For TlPt2S3 (P-3m1), we look for the biaxial strain in the (0001) plane at which the strain normal to the plane equals -0.765 % within 0.200 %. Each run uses SevenNet-l3i5 in SevenNet 0.13.0. We can run the calculation only at -1.5, -0.75, +0.75 and +1.5 %.

We start the search at -1.5 %, which gives 1.817 %. The value so far is too high. Since a crystal that is stretched in a plane usually gets thinner across it, the next run moves to +0.75 %, which gives -0.806 %.

With this value inside the tolerance, the search stops. It takes two runs in all. An interpolation between the runs puts the exact value of -0.765 % near +0.715 %.